Identifying one of the crystals of space group P-3m1 that contain oxygen with a specified band gap

Target for this search: a band gap of 6.7 eV, within 0.2 eV, among 9 crystals of space group P-3m1 that contain oxygen. The candidates are calculated one by one with PBE0 in the unnamed plane-wave code. Prior to these calculations, all structures had been relaxed using PBEsol.

As a guide, the mean atomic mass of each candidate is tabulated below.

| candidate | mean atomic mass (u) |
|---|---|
| Mg2TiO4 | 22.92 |
| Sr2MnGeO6 | 39.88 |
| Sr2MnPbO6 | 53.34 |
| Mg2SiO4 | 20.10 |
| As2O3 | 39.57 |
| Hf2TiO6 | 55.65 |
| Sr2MnSiO6 | 35.43 |
| Sb2O3 | 58.30 |
| Sr2MnSnO6 | 44.49 |

Previous results for crystals of space group P-3m1 that contain oxygen point to an opposing tendency, namely that a higher mean atomic mass mostly accompanies a smaller band gap. This informs the choice.

The first calculation, for Hf2TiO6, yielded 4.2 eV. The result falls short of the target. The next candidate is therefore Sr2MnSiO6, whose mean atomic mass is lower at 35.43 u. Its result was 4.5 eV. Too low. Following the rule of thumb, Mg2SiO4 was chosen next for its lower mean atomic mass of 20.10 u, and it gave 7.3 eV. Drawing a straight line through the previous two results pointed to a mean atomic mass of about 23.38 u. Among those left, Mg2TiO4 (22.92 u) was closest. Its result was 6.8 eV. The result matches the target of 6.7 eV, so this is the crystal that was looked for. The search took four runs.